**Search over biaxial strain in the (010) plane for a given mean nearest-neighbour distance of MgZn7O8 (Pm)**

This section determines, by PET-OMat-S calculations in UPET, the biaxial strain in the (010) plane that brings the mean nearest-neighbour distance of MgZn7O8 (Pm) to 2.010 Å with a tolerance of 0.001 Å. It should be borne in mind that the workflow permits runs at -1.6, -0.8, 0, +0.8 and +1.6 % alone.

Starting at 0 % yields 1.999 Å.
It is known that stretching a crystal usually moves its atoms apart. With the present value too low, the search therefore moves to +0.8 %, which returns 2.004 Å.
On a linear estimate from the two most recent runs, the target lies near +1.76 %. A run at +1.6 %, the nearest available setting, gives 2.010 Å.
That lies within tolerance of the target of 2.010 Å, and the search stops after three runs.